## Setting the biaxial strain in the (100) plane to get the target minimum direct gap for AlGaInN3 (Cc)

I wanted to find the biaxial strain in the (100) plane at which AlGaInN3 (Cc) has a minimum direct gap of 1.621 eV (tolerance 0.030 eV), so I ran VASP 6.6.1 with PBEsol at several settings. Of all the settings, only -1.2, 0, +1.2 and +2.4 % are open to me for runs.

I started at -1.2 % and got 1.752 eV. The value from my first run was too high, and that run had used the last setting available in that direction. That left one side only, so I tried 0 % and got 1.682 eV. A linear estimate from the two latest runs gives about +1.0 %. The nearest available setting is +1.2 %, and there the result was 1.518 eV. I could not find a setting within the tolerance. The target, 1.621 eV, lies between what I got for 0 % and for +1.2 %, which are next to each other in the list. 0 % is closer, with 1.682 eV, and linear interpolation suggests the target would be reached near +0.4 %.